# Screening films that contain niobium for a given surface energy

Target: a surface energy of 2.27 J/m², within 0.08 J/m², among 10 films that contain niobium. Candidates are computed one by one using r2SCAN in VASP 6.6.1. Earlier calculations give the mean nearest-neighbour distance of each candidate:

| candidate | crystal structure | film | mean nearest-neighbour distance (Å) |
|---|---|---|---|
| NbSi2(0001) | P6_222 | 4.4 Å | 2.57 |
| NbInO4(001) | P2/c | 10.3 Å | 1.93 |
| HfNb2MoC4(010) | C2/m | 7.9 Å | 2.12 |
| TiNbO4(100) | I-4m2 | 7.8 Å | 1.89 |
| NbAlRu2(110) | P4/mmm | 8.7 Å | 2.59 |
| Zr3HfNbN5(010) | Imm2 | 4.5 Å | 2.19 |
| NbW2(10-10) | CdI2 type | 7.8 Å | 2.60 |
| Ti2NbN3(001) | I4/mmm | 6.4 Å | 2.09 |
| Nb3MoCN2(100) | I4mm | 6.5 Å | 2.09 |
| NbVO4(100) | P-42_1m | 4.7 Å | 1.86 |

For films that contain niobium, earlier results mostly pair a larger mean nearest-neighbour distance with a higher surface energy, and this guides the search. The search begins with Ti2NbN3(001), at 1.56 J/m². Since the value is too low, we pick Zr3HfNbN5(010) with its larger mean nearest-neighbour distance (2.19 Å) and obtain 1.52 J/m². Contrary to the rule of thumb, Zr3HfNbN5(010) moved the result away from the target. The mean nearest-neighbour distance alone does not decide, and the search continues. Since the value is too low, we pick NbSi2(0001) with its larger mean nearest-neighbour distance (2.57 Å) and obtain 2.24 J/m². The result is within tolerance, so this is the crystal sought, and the search ends after three runs.